Lattice parameter a of W (bcc) as a function of pressure

The pressure is varied until the lattice parameter a of W (bcc) equals 3.1385 Å to within 0.0010 Å. Each run is a calculation with PBEsol in GPAW 26.7.0. Calculations are available only at the following settings: 0, 2.5, 5 and 7.5 GPa.

Starting at 0 GPa, the value obtained is 3.1534 Å.

At this stage the result is too high. It is known that pressure usually shortens the lattice parameters. The search therefore moves to 2.5 GPa, where the calculated value is 3.1455 Å.

From the last two points, a linear estimate puts the target at roughly 4.7 GPa. Using 5 GPa, the nearest available setting, the calculation gives 3.1378 Å.

As this lies within the tolerance, the search terminates here.